The task is to identify, from 9 crystals that contain thallium, a crystal whose basal-plane thermal expansion coefficient at 300 K equals 12.72 ×10⁻⁶/K within 0.20 ×10⁻⁶/K. I proceed candidate by candidate, calculating the basal-plane thermal expansion coefficient at 300 K with PBEsol in VASP.

Earlier calculations provide the shear modulus of every candidate, and I collect them here.

| candidate | structure | shear modulus (GPa) |
|---|---|---|
| LuTlTe2 | R-3m | 23 |
| YTlSe2 | R-3m | 26 |
| LuTlS2 | R-3m | 31 |
| LuTlSe2 | R-3m | 28 |
| RbTlO2 | R-3m | 30 |
| GaTlAsP | R3m | 32 |
| InTlTe2 | I4/mcm | 16 |
| YTlTe2 | R-3m | 22 |
| InTlS2 | R-3m | 25 |

To choose among the candidates, I rely on a trend seen in earlier results for crystals that contain thallium: where the shear modulus is higher, the basal-plane thermal expansion coefficient at 300 K is mostly smaller.

1. I began with GaTlAsP, for which the basal-plane thermal expansion coefficient at 300 K comes out as 6.33 ×10⁻⁶/K.
2. The result is below the target. Moving to a lower shear modulus, I took InTlS2, at 25 GPa, which gives 9.45 ×10⁻⁶/K.
3. A straight line through the last two results puts the target at a shear modulus of about 18 GPa. Of the remaining candidates, InTlTe2 comes nearest, at 16 GPa, and it gives 34.36 ×10⁻⁶/K.
4. The straight line through the previous two points meets the target at a shear modulus near 24 GPa. I chose LuTlTe2, at 23 GPa, as the nearest remaining candidate and found 14.22 ×10⁻⁶/K.

In all, I made four runs in this search. On the evidence of those runs and of the rule by which candidates were chosen, the crystal I was seeking should have a shear modulus between 23 GPa and 25 GPa, but no candidate left untried lies in that interval. The closest value among my results was 14.22 ×10⁻⁶/K, obtained for LuTlTe2.